Problem: find the biaxial strain in the (001) plane at which the strain normal to the plane of Si2GeO6 (C222) reaches 1.2 % within 0.2 %. The strain normal to the plane is calculated with r2SCAN in VASP. Calculations are available only at the following settings: -2, -1, +1 and +2 %.

At +1 % the calculation yields −1.2 %. The setting −2 % is chosen next, since the value so far is too low and a crystal that is stretched in a plane usually gets thinner across it. The calculation at −2 % gives 2.4 %.

The linear estimate based on the last two runs is −1.0 %. At −1 %, the nearest setting available, the result is 1.2 %. The result lies within the tolerance, so the search ends here.